### Tuning the density of GeSn (zinc blende) through the biaxial strain in the (110) plane

We now ask at which biaxial strain in the (110) plane the density of GeSn (zinc blende) reaches 5.74 g/cm³, to within 0.01 g/cm³, and we answer this with calculations using PBEsol in Quantum ESPRESSO. The only settings at which we can run the calculation are -2.25, -1.5, -0.75 and 0 %.

At 0 %, the first calculation gives a value of 5.57 g/cm³. To correct a value that is too low, we use the fact that stretching a crystal usually lowers its density. It points to -1.5 % as the next setting, for which we find 5.68 g/cm³. If we draw a straight line through the last two results, it meets the target at roughly -2.32 %. We therefore run at -2.25 %, the closest setting available, and obtain 5.74 g/cm³. Since this is within the tolerance of the target, the search ends at this point.